Screening crystals that contain selenium for a target formation energy

Task: among 11 crystals that contain selenium, find one with a formation energy of -0.2800 eV/atom, within 0.0100 eV/atom. Method: rVV10. Program: VASP 6.6.1. One candidate per run. The table gives the known mean atomic mass of each candidate.

```
candidate     structure  mean atomic mass (u)
Ga4TeSe3           P3m1                    80
Sb2TeSe            P3m1                   113
Ge2SeS           P2_1/m                    64
TaMnTe2Se2        P-6m2                   108
PtMoSe4           P-6m2                   101
Ti2NbSe2S4         P3m1                    53
Ge6Sn2TeSe6S         Cm                    82
NbPtSe4            P2/m                   101
V3WTe4Se4          P3m1                    97
ReSnSe2S2         P-3m1                    88
W2Te3Se            P3m1                   138
```

Earlier results for crystals that contain selenium show a trend. Those with a higher mean atomic mass mostly have a higher formation energy. This guides the choice of candidates.

W2Te3Se is calculated first. The formation energy is -0.0648 eV/atom.

The last result is too high, so the search moves to a lower mean atomic mass. Sb2TeSe (113 u) gives -0.1722 eV/atom.

A linear estimate places the target near a mean atomic mass of 88 u. The next candidate is ReSnSe2S2 (88 u), the closest of those remaining, with a result of -0.1916 eV/atom.

Above the target. Next candidate: Ga4TeSe3, with a lower mean atomic mass of 80 u. Result: -0.4739 eV/atom.

A straight line through the last two results puts the target at a mean atomic mass of about 85 u. Of the candidates left, Ge6Sn2TeSe6S comes nearest with 82 u, and it gives -0.2868 eV/atom.

The run for Ge6Sn2TeSe6S gives -0.2868 eV/atom. The target is met. Total: five runs.